For W2Se3S (single layer), the biaxial strain in its plane is varied until the minimum direct gap lies within 0.008 eV of 1.715 eV. The minimum direct gap at each setting is calculated with PW91 in PySCF 2.15.1. Crystal structures were taken from earlier PBEsol relaxations. Runs are available only at 0, +0.5, +1 and +2 %.

A first calculation at 0 % yields 1.734 eV. A run at one limit of the range gave a value that is too high. The search can only move inward from there. Next comes +0.5 %, with a result of 1.692 eV. No setting meets the target. The neighbours 0 % and +0.5 % bracket 1.715 eV without either falling within the tolerance. 0 % comes closest, at 1.734 eV, and linear interpolation places the target near +0.23 %.